I used SevenNet-l3i5 in SevenNet 0.13.0 to find which of 12 crystals that contain copper reaches a mean nearest-neighbour distance of 2.5264 Å. The tolerance was 0.0300 Å, and each run covered one candidate.

Below is the mean atomic mass of each candidate, known before the search.

```
candidate,structure,mean atomic mass (u)
NiCu2,fluorite,62
CoCu7,P-6m2,63
HfVCu2O4,P4/mmm,53
Cu2Pd,P-3m1,78
CuPtIrRu,P4mm,138
BaSrCuO3,C2/m,56
AlGaCu,half-Heusler,53
NiCuSeS,P3m1,58
KCuCl2,P4/mmm,43
ScGaCu2O4,P-3m1,38
Hf2Cu,cubic Laves,140
ZnCuSeS,P3m1,60
```

Among crystals that contain copper, a higher mean atomic mass mostly goes with a larger mean nearest-neighbour distance. That is what earlier results show. It guided my choice here. The first candidate is Cu2Pd. Its mean nearest-neighbour distance comes out as 2.5669 Å. That is too high. So the next candidate has a lower mean atomic mass: CoCu7, at 63 u. It gives 2.5435 Å. That settles it, after two runs in total.